### Tuning the density of RbYS2 (R-3m) by pressure

Using PET-OMAD-S in UPET, we looked for the pressure at which the density of RbYS2 (R-3m) comes to 3.816 g/cm³, allowing a deviation of 0.008 g/cm³. Calculations are available only at 0, 0.5, 1 and 2 GPa, so the answer is limited to these settings.

A first calculation at 0.5 GPa yields 3.794 g/cm³. It is known that pressure raises the density. As the value so far is too low, the search turned to 1 GPa, where the result was 3.833 g/cm³. The search ends without a match. The settings 0.5 GPa and 1 GPa are neighbours, and the target of 3.816 g/cm³ falls between their results, yet both miss the tolerance. The closest result, 3.833 g/cm³, comes from 1 GPa. Interpolating linearly between the two suggests about 0.78 GPa.